We want to find the pressure at which CO2 (P6_222) has a band gap of 6.47 eV, to within 0.02 eV. The calculations use LDA in CP2K 2026.2. In this set of calculations, runs are possible at 0, 3, 6, 9 and 12 GPa and nowhere in between.

Our first calculation is at 0 GPa, and it gives 6.35 eV. We started at the edge of the range and landed too low. From here the search can only go one way, so we try 6 GPa. This gives 6.53 eV. Going by a straight line through the two latest runs, the target sits at about 4.0 GPa. We run at 3 GPa and obtain 6.44 eV. Neither 3 GPa nor 6 GPa gives a result within the tolerance, although the target of 6.47 eV lies between them. Of the two, 3 GPa comes closest with 6.44 eV. Drawing a straight line between the two results, we would reach the target at about 4.0 GPa.